Suppose a density of 4.198 g/cm³ is required, within 0.300 g/cm³. Which of 12 crystals of space group I4/mmm provides it? We calculate candidates one at a time, using the unnamed code with PBE. Already available for each candidate is its mean atomic mass, as listed here.

```
candidate	mean atomic mass (u)
Si4F	26.3
ZrHf2C3	80.7
AlH7	4.3
KRu	70.1
In2O	81.9
ZnH5	11.7
Zn2CdSe3	80.0
Be6S	12.3
Sc2Si2Se	45.0
GeSe3	77.4
InBiO	113.3
Ti3H2	29.1
```

Among crystals of space group I4/mmm, earlier results show that the density is mostly higher where the mean atomic mass is higher. This rule guides the search.

We begin with Si4F and obtain 2.345 g/cm³.

Too low, then. Next is Ti3H2, whose mean atomic mass of 29.1 u is higher, and it yields 4.205 g/cm³.

Here we have found the crystal in question, and no further run is needed.